Among 11 crystals of space group Imm2, we seek a minimum direct gap of 1.3 eV, allowing a deviation of 0.1 eV. Calculations with LDA in SIESTA 5.4.2 proceed one candidate at a time. We know the mean atomic mass of all candidates in advance, as the table below shows.

| candidate | mean atomic mass (u) |
|---|---|
| Ga2InP3 | 58 |
| MgCdHg3S5 | 90 |
| YScInN3 | 48 |
| MgCdHg3Te5 | 138 |
| AlB7As8 | 44 |
| Al3AsP2 | 36 |
| Al4GaAs5 | 55 |
| Na3LiZn2S4 | 33 |
| W3MoS8 | 75 |
| YScAlN3 | 34 |
| W2TeS3 | 99 |

The choice of the next candidate follows a trend seen in earlier results for crystals of space group Imm2: a higher mean atomic mass mostly comes with a smaller minimum direct gap. We begin with Al4GaAs5, which gives 1.5 eV. This result is too high, so we turn to a crystal with a higher mean atomic mass: Ga2InP3, whose mean atomic mass is 58 u. It gives 1.3 eV. Here the result agrees with the target of 1.3 eV, which identifies this crystal as the one sought.